This section records a search among 12 crystals that contain tungsten for one with an effective hole mass of 0.73 mₑ, with a tolerance of 0.01 mₑ. Candidates are calculated one after another with GFN1-xTB using tblite 0.8.0. Values of the minimum direct gap for all candidates, obtained in earlier calculations, are collected in the table below.

```
candidate   structure  minimum direct gap (eV)
WMoSe3S            Cm                    1.477
W4Se7S           P3m1                    1.383
W2Mo2Se3S5         Pm                    1.486
W2MoSe2S4        P3m1                    1.324
W3MoSe8          Imm2                    1.472
WMo3Se8          Pmm2                    1.236
W2MoS6             Cm                    1.756
W2Se3S         Pmn2_1                    1.605
W4SeS7             Pm                    1.903
W4Se7S             Cm                    1.567
W2SeS3             Cm                    1.978
W3MoSe8          Pmm2                    1.412
```

For crystals that contain tungsten, previous results indicate that the minimum direct gap and the effective hole mass tend to move in opposite directions, a larger minimum direct gap mostly accompanying a smaller effective hole mass. The next candidate is chosen with this in mind. The first candidate is W2Mo2Se3S5, with an effective hole mass of 1.00 mₑ. The value is too high. A crystal with a larger minimum direct gap is taken next, W2SeS3 (1.978 eV), and gives 0.63 mₑ. The last two results, taken on a straight line, point to a minimum direct gap of about 1.845 eV. Of those still untried, W4SeS7 (1.903 eV) lies closest, and it gives 0.68 mₑ. A linear estimate based on the last two results puts the required minimum direct gap at about 1.828 eV. The nearest candidate left is W2MoS6, with 1.756 eV, and the calculation gives 0.69 mₑ. Too low, so the search moves to a smaller minimum direct gap. W2Se3S, at 1.605 eV, yields 0.73 mₑ. The crystal sought has therefore been found, after five runs.